To find which of 9 crystals of space group I4/mmm has a mean nearest-neighbour distance within 0.01 Å of 2.61 Å, I calculated the candidates in turn with vdW-DF3-opt1, using Quantum ESPRESSO 7.5.

The mean atomic mass is already known for every candidate, and I list it below.

```json
[
  {"candidate": "NiAuSn", "mean atomic mass (u)": 124.79},
  {"candidate": "Ir", "mean atomic mass (u)": 192.22},
  {"candidate": "WSi2", "mean atomic mass (u)": 80.00},
  {"candidate": "Ta2V", "mean atomic mass (u)": 137.61},
  {"candidate": "Pt", "mean atomic mass (u)": 195.08},
  {"candidate": "Rh", "mean atomic mass (u)": 102.91},
  {"candidate": "NiPdSn", "mean atomic mass (u)": 94.61},
  {"candidate": "V3Ni2", "mean atomic mass (u)": 54.04},
  {"candidate": "InNiSn", "mean atomic mass (u)": 97.41}
]
```

I chose with one rule in mind: for crystals of space group I4/mmm, earlier results show the mean atomic mass and the mean nearest-neighbour distance mostly rise together, so a higher mean atomic mass points to a larger mean nearest-neighbour distance.

The first candidate was Pt. Its mean nearest-neighbour distance is 2.71 Å.

The result exceeded the target, and a candidate with a lower mean atomic mass was chosen, NiAuSn at 124.79 u. This gave 2.68 Å.

That was too high. I tried WSi2 next, with a mean atomic mass of 80.00 u, which is lower, and found 2.60 Å.

So this is the crystal I was looking for, and I stopped after three runs.